The goal is a density of 7.740 g/cm³, within 0.200 g/cm³, and the candidates are 10 crystals that contain lithium. Calculations with PET-OMAD-S+D3(BJ) in UPET are done for one candidate at a time.

The following table gives the mean atomic mass of every candidate. These values are known beforehand.

```
candidate    structure  mean atomic mass (u)
Li2MgSb2O7      I4/mmm                 32.81
Cs4LiV2AgO8         Cm                 54.77
LiCuO2            C2/m                 25.62
LiTaO3             R3c                 47.18
NaLi4F5         I4/mmm                 14.57
LiAlO2            R-3m                 16.48
Li8SiSnO8         Amm2                 18.35
NaLi2As        Heusler                 27.95
Li2ScRhO4        P-3m1                 28.22
LiAg3O2           Ibam                 60.42
```

The selection is guided by a trend seen in earlier results for crystals that contain lithium: a higher mean atomic mass mostly comes with a higher density. A first calculation for Li2MgSb2O7 gives a density of 4.834 g/cm³. The result is below the target. We therefore move to a crystal with a higher mean atomic mass, namely LiAg3O2 (60.42 u), which gives 7.701 g/cm³. With this result, the search for a crystal near 7.740 g/cm³ is complete.